At which biaxial strain in the (001) plane does Al2Ga2As3P (P-4m2) have an in-plane stress of −1.268 GPa, within 0.100 GPa? This is determined with PBEsol calculations in the unnamed code. Permitted settings for the runs are -1, -0.5, +0.5 and +1 %. Intermediate values are not available.

Run 1 is at −0.5 %: −0.589 GPa. More stretching needs more tensile stress. As the value is too high, −1 % is the next setting to try. It gives −1.200 GPa. The target is met within the tolerance, which ends the search.